For Al2CoCu (P4/mmm), the Fermi velocity depends on the pressure. Runs with PBEsol in GPAW 26.7.0 with local orbitals are used to find where it equals 4.427 ×10⁵ m/s, within 0.010 ×10⁵ m/s. Calculations can be run only at the settings 0, 2.5, 5, 7.5 and 10 GPa.

The first run, at 5 GPa, gives 4.488 ×10⁵ m/s. The value exceeds the target. To learn the direction, we try 10 GPa, which gives 4.597 ×10⁵ m/s. The last two runs define a straight line. It meets the target at roughly 2.2 GPa, so the next run is at 2.5 GPa. The value is 4.431 ×10⁵ m/s. With this result the target is met within the tolerance. In total the search took three runs.